To find the share of Cd replaced by Zn at which BaCd (CsCl type) had a lattice parameter a of 5.6319 Å, within 0.0100 Å, a series of LDA calculations was run in Quantum ESPRESSO. The calculations were restricted to the settings 0, 33.3, 66.7 and 100 %, and no other values were accessible.

The first run, at 33.3 %, gave 5.7038 Å. Too high a value had been obtained, and with only one run the direction was unclear. At 0 %, the second run gave 5.7747 Å. Drawing a straight line through the last two results placed the target near 67 %. The closest setting available was 66.7 %, and it gave 5.6299 Å. This met the target within the tolerance, which concluded the search.